The task: find, among 11 crystals that contain hafnium, a crystal whose elastic constant C11 is 287.2 GPa within 10.0 GPa. We run MACE-MPA-0 in MACE, one candidate at a time.

We already have the volume per atom for all candidates from earlier calculations. Here they are.

\begin{tabular}{lrr}
\hline
candidate & structure & volume per atom (Å³) \\
\hline
ZrHfCrN3 & P3m1 & 10.69 \\
Sr2ZrHfO6 & P4mm & 14.57 \\
BaHf2PbO6 & P4/mmm & 14.63 \\
ZrHfPb2O6 & R3m & 14.99 \\
Hf5B4N & R-3m & 13.77 \\
HfCoBi & half-Heusler & 19.86 \\
HfTi2C3 & P-3m1 & 11.03 \\
ZrHfMoN3 & I4mm & 11.51 \\
HfTiN2O & I4mm & 15.93 \\
Hf3Nb2MoN6 & P-3m1 & 11.31 \\
Hf5WN6 & P4/mmm & 11.44 \\
\hline
\end{tabular}

In earlier results for crystals that contain hafnium, the elastic constant C11 was mostly lower where the volume per atom was larger. This tells us which candidate to try next.

1. The first calculation, for ZrHfPb2O6, gives an elastic constant C11 of 231.5 GPa.
2. The result falls short, so we pick Hf5B4N, whose volume per atom is smaller at 13.77 Å³. We get 280.7 GPa.

That is close enough to 287.2 GPa. This crystal is the answer, and the search took two runs.